Among 12 crystals of space group P4/mmm, one with a volume per atom of 15.273 Å³ (tolerance 0.200 Å³) is sought. Each candidate is calculated in turn with MACE-MPA-0+D3(BJ) in MACE 0.3.16. Known mean atomic mass of each candidate:

```
candidate   mean atomic mass (u)
SrTi2PbO6                  48.65
BaTiAl2O6                  33.52
BaTi2PbO6                  53.63
BaCaHf2O6                  63.04
SrCaZr2O6                  40.61
CaTi2PbO6                  43.90
ScTa2AgO7                  56.97
Ba2SnPbO6                  69.66
LaTa2AgO7                  65.52
Ba2YNbO6                   55.25
La2ZnSiO6                  46.73
ZrTi2Pb3O9                 63.50
```

Among crystals of space group P4/mmm, a higher mean atomic mass has mostly gone with a larger volume per atom in earlier results, and the choice follows this.

1. The first run, for BaTi2PbO6, gives 12.605 Å³.
2. Too low, hence Ba2SnPbO6, with mean atomic mass 69.66 u, which is higher. It gives 15.275 Å³.

This crystal is therefore the answer, found after two runs.